We want to find, among 10 crystals that contain aluminium, a crystal with a band gap of 1.82 eV, allowing 0.20 eV either way. The band gap is calculated one candidate after another with G0W0@PBE in VASP. We start from structures that had already been relaxed with PBEsol.

We begin with the mean atomic mass, already known for each candidate and collected in the table.

```
candidate   structure  mean atomic mass (u)
AlGa2InP4          Pm                  50.6
LaYAl2O6        I-42m                  37.8
YAlO3            R-3c                  32.8
Ba2NbAlO6       Fm-3m                  49.1
Y2ScAlN4        P-42m                  38.2
Al2GaInSb4      I-42m                  90.7
Al3GaSb4        P-4m2                  79.7
AlPbS2F        P4/mmm                  63.5
AlInS3       P6_3/mmc                  47.6
AlGa2In3P6       P31m                  58.1
```

Earlier results for crystals that contain aluminium show that mean atomic mass and band gap mostly move in opposite directions, so that a higher mean atomic mass tends to go with a smaller value of band gap. We use this to guide the choice among the candidates.

Beginning with AlInS3, we find 2.19 eV.

The value lies above the target, so the next candidate should have a higher mean atomic mass. We take AlGa2InP4, with 50.6 u, and obtain 2.03 eV.

Since the result is too high, we choose AlGa2In3P6, whose mean atomic mass of 58.1 u is higher. The calculation gives 1.74 eV.

The result meets the condition, so this is the crystal sought, found after three runs.